A crystal with the wanted work function among films with (001) faces that contain tin

Goal: find which of 10 films with (001) faces that contain tin has a work function of 4.431 eV, within 0.030 eV. We calculate the work function one candidate at a time with PBEsol in SIESTA.

Below, the table gives each candidate with its mean nearest-neighbour distance from earlier calculations.

| candidate | crystal structure | film | mean nearest-neighbour distance (Å) |
|---|---|---|---|
| Au3Sn8Bi4(001) | – | 10 Å, Bi at the surface | 2.83 |
| Ti3AlGaSn(001) | – | 14 Å, Sn at the surface | 2.75 |
| BaSn(001) | Cmcm | 9.5 Å | 3.27 |
| Cu2AuSn(001) | Cmcm | 8.8 Å | 2.69 |
| AgAu2Sn(001) | Cmcm | 12.3 Å | 2.91 |
| Au3Pd4Sn8(001) | – | 10 Å, Pd at the surface | 2.64 |
| Sn(001) | fcc | 9.5 Å | 3.26 |
| Au3Sn8Sb4(001) | – | 10 Å, Sb at the surface | 2.82 |
| CuAuSn(001) | I4/mmm | 6.5 Å | 2.71 |
| AuSn4(001) | Ccce | 6.7 Å | 2.72 |

Earlier results for films with (001) faces that contain tin show that those with a larger mean nearest-neighbour distance mostly have a smaller work function. This guides the choice of candidates. First candidate: Ti3AlGaSn(001). Its work function comes out at 4.108 eV. That is too low, so we move to a crystal with a smaller mean nearest-neighbour distance: Au3Pd4Sn8(001), at 2.64 Å. It gives 4.476 eV. From the last two results, a straight line places the target at a mean nearest-neighbour distance of about 2.65 Å. Cu2AuSn(001), with 2.69 Å, lies closest and yields 4.516 eV. Cu2AuSn(001) goes the wrong way despite its mean nearest-neighbour distance. The mean nearest-neighbour distance alone does not decide the outcome, and the search goes on. Since the value is too high, we try AuSn4(001), which has a larger mean nearest-neighbour distance (2.72 Å). Result: 3.992 eV. The result lies below the target. Next is CuAuSn(001), whose mean nearest-neighbour distance is smaller (2.71 Å), and it yields 4.451 eV. This crystal is the one the search looks for, so it stops here.